Which of the crystals that contain copper has the wanted minimum direct gap

We search 12 crystals that contain copper for a minimum direct gap of 0.85 eV, allowing 0.08 eV. The candidates are calculated one after another with r2SCAN, using GPAW 26.7.0. Before these calculations, the structures had been relaxed with PBEsol.

The following table gives the known mean atomic mass for each candidate.

```
candidate          mean atomic mass (u)
In2Cu2Te3S (C2)                    96.4
AlIn2Cu3O6 (C2/m)                  45.3
NbCu3Se4 (P-43m)                   74.9
Y3CuTeSeS3 (P-6)                   70.3
GaInCu2Se4 (I-4)                   78.4
KCu3S2 (C2/m)                      49.0
ScInCu2O4 (C2/m)                   43.9
CuScO2 (R-3m)                      35.1
ScAlCu2O4 (C2/m)                   32.9
CuAgS (Cmcm)                       67.8
ScGaCu2O4 (C2/m)                   38.2
GaIn2Cu3O6 (C2/m)                  48.8
```

The choice is guided by earlier results for crystals that contain copper, in which a higher mean atomic mass mostly comes with a smaller minimum direct gap.

Our first choice is In2Cu2Te3S, and its minimum direct gap is 0.41 eV. Since the value is too low, we choose GaInCu2Se4, whose mean atomic mass is lower, at 78.4 u. Its result is 0.32 eV. With GaInCu2Se4, the value moved away from the target instead of towards it. This shows that the mean atomic mass does not settle the matter alone, and the search continues. To bring the value up, we pick a crystal whose mean atomic mass is lower: CuAgS, at 67.8 u. The result is 0.53 eV. The linear estimate from the last two results is a mean atomic mass of about 51.6 u. Of the crystals left, KCu3S2, at 49.0 u, is nearest, and it gives 0.86 eV. This crystal meets the target of 0.85 eV within the tolerance, so it is the one we wanted.